RbAgI2 (P-3m1): setting the change in volume per atom by means of the pressure

Which pressure brings the change in volume per atom of RbAgI2 (P-3m1) to -9.537 %, within 0.400 %, was established by successive PBEsol calculations with Quantum ESPRESSO. Calculations are available only at 1, 2, 3 and 4 GPa, so the search is confined to these settings.

The first calculation, at 4 GPa, gives -11.786 %. With the first run placed at one end of the range of settings and its result too low, the remaining candidates all lay on one side, and the following run, at 2 GPa, gave -6.934 %. A linear estimate based on the two most recent runs places the target near 3.1 GPa, so the next calculation is made at 3 GPa, the closest available setting. It yields -9.541 %. That result falls within the tolerance, which brought the search to an end.